Which biaxial strain in the (10-10) plane gives TaSi2 (P6_222) the wanted volume per atom

The goal is the biaxial strain in the (10-10) plane that brings the volume per atom of TaSi2 (P6_222) to 14.547 Å³, with a tolerance of 0.020 Å³. The runs use r2SCAN in VASP 6.6.1. Only the settings 0, +0.5, +1 and +1.5 % are available for runs.

Starting at 0 %, the calculation gives 14.432 Å³. The current result is too low, and stretching a crystal usually gives it more volume. The next run therefore uses +0.5 % and yields 14.551 Å³.

The target of 14.547 Å³ is met within the tolerance, so no further run is needed. Interpolating between the runs puts exactly 14.547 Å³ at about +0.483 %.